Which of 16 crystals of space group Cm has a density of 5.870 g/cm³, within 0.100 g/cm³? We calculate the density with r2SCAN in VASP, one candidate after another.

For all candidates, the mean atomic mass is known in advance, as the following table shows.

| candidate | mean atomic mass (u) |
|---|---|
| Sc3AlGa3N7 | 34 |
| AlGa3InAs4P | 68 |
| GaInAsN | 68 |
| HfTiV2Si8 | 46 |
| AlInS3 | 48 |
| Si8GeSn2C | 46 |
| Si3C | 24 |
| ZnCu2SnSe3S | 73 |
| Ga3InSbN3 | 61 |
| Mg3SeS2 | 36 |
| Cd6TeSe4S | 96 |
| In4HgSb4Se | 123 |
| Ga6As5P | 69 |
| Mg2GePbO4 | 49 |
| GaIn4Sb4N | 103 |
| Si11C | 27 |

Earlier results for crystals of space group Cm show that those with a higher mean atomic mass mostly have a higher density. This guides the choice of candidates. The search starts at Si8GeSn2C, whose density is 3.463 g/cm³. We continue with Cd6TeSe4S, whose mean atomic mass is higher at 96 u, because the last result is too low. This yields 5.430 g/cm³. A straight line through the last two results crosses the target at a mean atomic mass near 107 u. We therefore calculate GaIn4Sb4N, whose mean atomic mass of 103 u is closest, and get 5.920 g/cm³. This crystal is the one the search looks for, so it ends here.